Tuning the minimum direct gap of Al2GaN3 (P3m1) by biaxial strain in the (0001) plane

We look for the biaxial strain in the (0001) plane at which the minimum direct gap of Al2GaN3 (P3m1) reaches 4.468 eV, within 0.007 eV, using G0W0@PBE in VASP 6.6.1. Before these calculations, the crystal structures were relaxed with PBEsol. Runs can only be done at -3, -2, -1 and 0 %.

Starting at 0 %, the calculation yields 4.404 eV. Because the first run already sat at one end of the range and came out too low, the search can only move to one side. With -2 %, the result is 4.521 eV. A straight line through the last two runs reaches the target at about -1.1 %. The nearest available setting is -1 %, which gives 4.473 eV. The target of 4.468 eV is thus met within the tolerance after three runs.